We look for the biaxial strain in the (0001) plane at which AlBN2 (P3m1) has a band gap of 5.410 eV, within 0.050 eV. All runs use GLLB-SC in GPAW. The structures used here had been relaxed with PBE. At present, runs can be done only at -4.5, -3, -1.5 and 0 %.

The first result, at 0 %, is 6.471 eV. Result of the first run: too high, at the end of the range of settings. The search therefore continues on the one remaining side, with -3 %, which gives 5.833 eV. A straight line through the last two runs reaches the target at about -5.0 %. The nearest available setting, -4.5 %, gives 5.386 eV. 5.386 eV at -4.5 % meets the target of 5.410 eV. Total: three runs.